I looked for the pressure at which Si3N4 (P6_3/m) has a band gap of 4.21 eV, within 0.01 eV. The runs used PBEsol in VASP 6.6.1. We can only run it at 0, 2.5, 5 and 7.5 GPa.

I began with a run at 0 GPa. It came out at 4.17 eV. My first run was at an end of the range. The value came out too low. That leaves settings on one side only, so I moved to 5 GPa. It gives 4.24 eV.

From the last two runs, a linear estimate gives roughly 2.9 GPa. So I ran 2.5 GPa, the nearest setting. That gave 4.21 eV. This lies within the tolerance of the target. The search took three runs.